Suppose we need a crystal with an ionisation energy of 3.92 eV, within 0.10 eV, and we have 14 films with (100) faces to choose from. The ionisation energy is calculated with rev-vdW-DF2 in CP2K, one candidate at a time. For these calculations we started from crystal structures that had been relaxed with PBEsol. Before we start, it helps to look at what earlier calculations tell us. The following table gives the band gap for each candidate.

| candidate | crystal structure | film | band gap (eV) |
|---|---|---|---|
| ZrHfO4(100) | Pmmn | 3.6 Å | 3.637 |
| BaCu2S2(100) | I4/mmm | 7.7 Å | 0.424 |
| SiGe(100) | Iba2 | 6.8 Å, H-capped | 0.605 |
| MgScSe2I(100) | I-4m2 | 4.3 Å | 1.682 |
| Cd5TeSe2S2(100) | Imm2 | 4.3 Å | 2.005 |
| BaCu2PbO3(100) | – | 13 Å, Pb at the surface | 1.049 |
| Ba2Cu2O3(100) | – | 13 Å, Ba at the surface | 1.742 |
| PbBrF(100) | P4/nmm | 10.4 Å | 2.824 |
| ZnCd2SeS2(100) | I-4m2 | 4.1 Å | 1.929 |
| GaInS2(100) | Pmn2_1 | 5.7 Å | 0.826 |
| BaCaCu2O3(100) | – | 13 Å, Ca at the surface | 1.581 |
| In5As4P(100) | I-4 | 19.1 Å | 0.553 |
| ZnSb2O6(100) | P4_2/mnm | 9.4 Å | 1.375 |
| HfO2(100) | P4_2/nmc | 3.6 Å | 3.922 |

We can let earlier results guide the search. Among films with (100) faces, those with a larger band gap have mostly also shown a higher ionisation energy.

To get started, we calculate SiGe(100) and obtain 4.39 eV. To bring the value down toward the target, we pick a crystal with a smaller band gap, namely BaCu2S2(100) with 0.424 eV. It yields 3.92 eV. That is close enough to 3.92 eV, which makes this crystal the one we wanted. We needed two runs to find it.